# Target effective electron mass: a search among crystals of two elements

The aim is to find, among 11 crystals of two elements, one with an effective electron mass of 0.83 mₑ within 0.03 mₑ. Candidates are calculated one by one using WC in FLEUR MaX-R8.1. Structural relaxation was carried out separately, using r2SCAN, before the properties were calculated.

Each candidate's band gap has already been calculated. The values are summarised in the table below.

| candidate | structure | band gap (eV) |
|---|---|---|
| ZrO2 | P4_2/nmc | 3.993 |
| K3Sb | Fm-3m | 0.765 |
| SnO2 | P4_2/nmc | 1.040 |
| CsF | rock salt | 5.380 |
| AcI3 | P6_3/m | 2.801 |
| BAs | zinc blende | 1.102 |
| TiO2 | P4_2/nmc | 2.494 |
| AcBr3 | P6_3/m | 4.007 |
| AlP | wurtzite | 1.837 |
| HfO2 | P4_2/nmc | 4.598 |
| InP | wurtzite | 0.525 |

Among crystals of two elements, a larger band gap has mostly gone with a larger effective electron mass in earlier results. The search uses this to decide which candidate to try. We begin with ZrO2, which gives 0.78 mₑ. The result lies below the target. We therefore move to a larger band gap and try AcBr3 (4.007 eV), which gives 0.82 mₑ. The value is close enough to 0.83 mₑ, so this is the crystal required.